Among 9 crystals of space group I4/mmm that contain iridium, one with a maximum zone-centre phonon frequency without LO shift of 266.3 cm⁻¹, within 6.0 cm⁻¹, was sought. Candidates were calculated one after another with PET-OMat-S in UPET.

For reference, the candidates' bulk moduli from earlier calculations were as follows.

```
candidate   bulk modulus (GPa)
Cu3Ir                   180.63
Ni2Ir3Si10              164.42
Ir3Ru2Si10              179.54
Pt5Ir4                  265.52
Ir2RuSi6                179.30
NiIr2Si6                167.08
Cu2Ir                   196.58
Ni2Cu2Ir                192.85
CoIr2Si6                162.94
```

The choice of candidates followed a trend seen in earlier results for crystals of space group I4/mmm that contain iridium: where the bulk modulus was higher, the maximum zone-centre phonon frequency without LO shift was mostly lower.

The first calculation, for NiIr2Si6, returned 378.2 cm⁻¹.

Above target, so the search moved to a higher bulk modulus: Ni2Cu2Ir (192.85 GPa) gave 268.6 cm⁻¹.

With this result inside the tolerance, the crystal was identified and no further candidates were examined. The search used two runs.